This entry records a search for the biaxial strain in its plane that brings the minimum direct gap of Ga4Se3S (single layer) to 2.26 eV, with a tolerance of 0.02 eV. Each run uses PBEsol in VASP. Calculations are available only at -1, -0.5, 0, +0.5 and +1 %.

Starting at +0.5 %, the result is 2.14 eV. Too low, but with only one point the direction is unclear. A second run at -0.5 % gives 2.35 eV. A linear estimate from the last two runs puts the target at roughly -0.07 %. The closest setting available is 0 %, and it gives 2.25 eV. That is close enough to the target of 2.26 eV, and the search stops after three runs.